## LaFe2BiO6 (R3): volume per atom against biaxial strain in the (0001) plane

Aim: find the biaxial strain in the (0001) plane at which LaFe2BiO6 (R3) has a volume per atom of 12.623 Å³, within 0.030 Å³. Method: PBE, run in VASP. Runs are possible only at -2, -1, 0, +1 and +2 %.

Starting at 0 %, the value comes out at 12.562 Å³. +2 % is tried next because the value so far is too low and stretching a crystal usually gives it more volume. The result is 12.867 Å³. With the target between the results at 0 % and +2 %, the run at +1 % comes next and gives 12.711 Å³. No available setting reaches 12.623 Å³ within the tolerance. The target sits between the neighbouring settings 0 % and +1 %, and a straight line between their results meets it at about +0.4 %. The nearer of the two is 0 %, which gives 12.562 Å³.

For reference, the runs above in the order they were made.

| strain (%) | volume per atom (Å³) |
|---|---|
| 0 | 12.562 |
| 2 | 12.867 |
| 1 | 12.711 |